We seek the pressure at which BaNbAl2O6 (I-42m) attains a lattice parameter a of 5.221 Å to within 0.003 Å, determining it through r2SCAN calculations in VASP 6.6.1. Only the settings 0, 2, 4 and 6 GPa are accessible to the calculations, which restricts the comparison to these points.

A calculation at 0 GPa provides the starting value of 5.246 Å. The result so far was too high, and since pressure usually shortens the lattice parameters, the next run used 2 GPa, which gave 5.223 Å. This value is within the tolerance of the target, so no further runs were needed, and the search was complete after two runs.